To find the strain along [110] under uniaxial stress that gives Cs6ZnCoCl10 (I-42m) a mean nearest-neighbour distance of 2.7640 Å within 0.0005 Å, I ran a series of PBEsol calculations with VASP. I could run the calculations only at the following settings: -2.4, -1.6, -0.8 and 0 %.

The starting point was −2.4 %, where the value came out as 2.7594 Å. It is known that stretching a crystal usually moves its atoms apart. Because the current value was too low, this pointed to −1.6 % as the next setting, and the run there gave 2.7638 Å. With this value inside the tolerance, I ended the search, having made two runs.